Search among crystals of four elements for a crystal with a set mean nearest-neighbour distance

Among 12 crystals of four elements, a crystal with a mean nearest-neighbour distance of 1.98 Å, within 0.03 Å, is sought. Candidates are calculated one after the other with SevenNet-0 in SevenNet 0.13.0.

The mean atomic mass of each candidate is already known and is listed below.

```
candidate    structure  mean atomic mass (u)
BaSrZr2S6        P-6m2                    60
CaZrAl2O6       P4/mmm                    28
LiGa2AgS4        I-42m                    48
Si3GeSnC3          R3m                    39
BaCa3Ti4O12      Im-3m                    32
ScAlTl2F8       I4/mmm                    53
Li4GaIn2As        R-3m                    50
La2LuAl3O9        Cmmm                    45
HfSi2SnO8          I-4                    40
VW3Si4Ge4         Imm2                    84
CoNiRuGe6         P3m1                    73
Cu2SnPbTe4         I-4                   120
```

For crystals of four elements, it is known from earlier results that a higher mean atomic mass mostly goes with a larger mean nearest-neighbour distance. Candidates are chosen with this in mind. A first calculation was made for ScAlTl2F8, giving 2.07 Å. The last result lies above the target, which points to a crystal with a lower mean atomic mass. La2LuAl3O9, at 45 u, produces 2.02 Å. From a straight line through the last two points, the target is expected at a mean atomic mass of about 39 u. The run was made for Si3GeSnC3, whose mean atomic mass of 39 u is closest, giving 1.96 Å. The target of 1.98 Å is met by this crystal, so the search is ended here.